**Pressure required for a given lattice parameter c of CuBiTe2 (R-3m)**

For CuBiTe2 (R-3m), the pressure was sought at which the lattice parameter c equals 20.3646 Å to within 0.0080 Å, using VASP with PBEsol. No settings other than 0, 1.5, 3 and 6 GPa are accessible in the calculations.

The search was started at 1.5 GPa, where a value of 20.4683 Å was obtained.

It is known that pressure usually shortens the lattice parameters. Because the current value is too high, 3 GPa was chosen next, and it yielded 20.4221 Å.

A linear estimate from the last two results places the target near 4.9 GPa. The closest available setting is 6 GPa, which gave 20.3663 Å.

This lies within the tolerance, and the search was completed.